Candidates: 9 sheets that contain selenium. Wanted: a minimum direct gap of 0.534 eV, allowing 0.050 eV. Each is calculated in turn with PBE+D3(BJ) in GPAW.

Mean nearest-neighbour distance for each candidate, from earlier calculations:

```
candidate                     form  mean nearest-neighbour distance (Å)
Ga2TeSe       parallel, Te over Se                                 2.52
ZrTeSe                    3 layers                                 2.75
ZrHf4Se10                 2 layers                                 2.67
NaSbTeSe              single layer                                 2.76
WMo2Se3S3             single layer                                 2.44
Mo4Se5S3              single layer                                 2.45
W2Mo2TeSe7            single layer                                 2.55
Bi4Te2Se3S                2 layers                                 2.92
GaInSeS     turned 180°, S over Ga                                 2.51
```

For sheets that contain selenium, a larger mean nearest-neighbour distance has mostly gone with a smaller minimum direct gap in earlier results. This guides the choice here.

First candidate: Bi4Te2Se3S, minimum direct gap 0.453 eV.

Since the last result is too low, tried ZrTeSe (a smaller mean nearest-neighbour distance, 2.75 Å) and got 0.528 eV.

Match found: this is the crystal that was looked for. Search closed.